At which pressure does the density of Mg3Zn2O5 (R-3m) reach 4.85 g/cm³, within 0.01 g/cm³? Calculations with PBE in Quantum ESPRESSO answer this. Runs can only be done at 0, 2, 4 and 8 GPa. Nothing in between is available.

Starting at 0 GPa, the calculation returns 4.79 g/cm³. The value so far is too low. Since pressure raises the density, the next run moves to 4 GPa, which gives 4.91 g/cm³. A straight line through the two latest runs crosses the target at about 2.0 GPa. The run at 2 GPa, nearest to this, gives 4.85 g/cm³. This meets the tolerance, which ends the search after three runs.